Using mBEEF in VASP, the density is calculated for candidates from 15 crystals that contain palladium in turn until one lies within 0.200 g/cm³ of 6.348 g/cm³. The following table gives the known mean atomic mass of each candidate.

```
candidate              mean atomic mass (u)
ScPdSb (half-Heusler)                 91.05
PdGe (Pnma)                           89.53
Cu3Pd (P6_3/mmc)                      74.26
In2Au2Pd (P-3m1)                     146.00
PdGe (zinc blende)                    89.53
InPd3 (Cu3Au type)                   108.52
Ti2MnAl2FePd2 (P-4m2)                 59.17
CrPd4 (I4/m)                          95.54
Ba2ZrPdO6 (Fm-3m)                     56.83
AgPd (Pmmn)                          107.15
Al3Pd2 (P-3m1)                        58.76
Pd3Sn7 (Im-3m)                       115.02
In7Pd3 (Im-3m)                       112.30
BaSrZrPdO6 (F-43m)                    51.86
ScPdAs (half-Heusler)                 75.43
```

The choice is guided by earlier results for crystals that contain palladium: a higher density is mostly found where the mean atomic mass is higher.

Starting with InPd3, the result is 11.395 g/cm³. The value exceeds the target, so the search moves to a lower mean atomic mass. BaSrZrPdO6, at 51.86 u, gives 6.407 g/cm³. With this result the target of 6.348 g/cm³ is met, and the search stops after two runs.